Among 11 crystals of three elements, the aim is to find one whose minimum optical phonon frequency equals 18 cm⁻¹ to within 4 cm⁻¹. Candidates are calculated one after another with PET-MAD-S 1.6 in UPET.

Earlier calculations give the volume per atom of each candidate, listed in the following table.

| candidate | structure | volume per atom (Å³) |
|---|---|---|
| Nb2Se8I | I422 | 27.941 |
| Ti3Cu2W | P4/mmm | 14.849 |
| Zn3CdS4 | P3m1 | 20.945 |
| HfTi2N3 | I4/mmm | 10.385 |
| TaNb6P7 | P-6m2 | 15.932 |
| Sc5InN6 | Cm | 13.544 |
| AlAuS3 | Cc | 20.455 |
| In2WO6 | P4_2/mnm | 12.293 |
| Al3InSe4 | Pm-3m | 21.285 |
| Hg4TeSe3 | Pmm2 | 31.166 |
| TiWC | R3m | 12.499 |

Among crystals of three elements, a larger volume per atom mostly goes with a smaller value of minimum optical phonon frequency, according to earlier results. The search makes use of this.

The first candidate is HfTi2N3, with a minimum optical phonon frequency of 132 cm⁻¹.

Too high a value calls for a larger volume per atom, so Nb2Se8I (27.941 Å³) follows. It gives 35 cm⁻¹.

A straight line through the previous two results reaches the target at a volume per atom of about 31.018 Å³. Calculating Hg4TeSe3, the closest remaining candidate at 31.166 Å³, gives 20 cm⁻¹.

At 20 cm⁻¹, the result for Hg4TeSe3 satisfies the target, and the search ends here.